Which biaxial strain in the (100) plane gives WMo3N4 (C2/m) a density of 10.90 g/cm³, within 0.03 g/cm³? Calculations with PET-MAD-S 1.6, carried out in UPET, settle this. No settings other than -2.4, -1.2, 0, +1.2 and +2.4 % can be run.

Starting at 0 %, the calculation returns 10.96 g/cm³.

The value so far is too high. It is known that stretching a crystal usually lowers its density. The next run therefore uses +1.2 %, which gives 10.80 g/cm³.

A linear interpolation between the results for 0 % and +1.2 % reaches the target of 10.90 g/cm³ at about +0.5 %. That point lies between two available settings. Neither of them meets the tolerance. The closest result is 10.96 g/cm³, for 0 %.